Adjustment of the biaxial strain in the (111) plane for a chosen Fermi velocity of Li (bcc)

To find the biaxial strain in the (111) plane that gives Li (bcc) a Fermi velocity of 8.190 ×10⁵ m/s within 0.004 ×10⁵ m/s, I ran a series of LDA calculations with GPAW. I took the structures from an earlier relaxation with PBEsol. I could run the calculations only at the following settings: -2.25, -1.5, -0.75 and 0 %.

I began at 0 %, which gave 8.210 ×10⁵ m/s.

At the extreme setting used first, the result came out too high. This left settings on one side only, and the following run, at -0.75 %, gave 8.191 ×10⁵ m/s. This is within the tolerance, so the search ended there after two runs.